At what biaxial strain in the (0001) plane does the strain normal to the plane of ScGaO3 (R32) reach -1.082 %, to within 0.200 %? This is answered with a series of r2SCAN calculations in the unnamed code. The workflow supports runs at the following settings only: -2.4, -1.2, +1.2 and +2.4 %.

The first run, at +2.4 %, gives -2.032 %.

Because a crystal that is stretched in a plane usually gets thinner across it and the current value is too low, the workflow selects +1.2 % as the next setting. It returns -1.022 %.

With this value inside the tolerance, the workflow finishes.

For reference, interpolating between runs places exactly -1.082 % at around +1.27 %.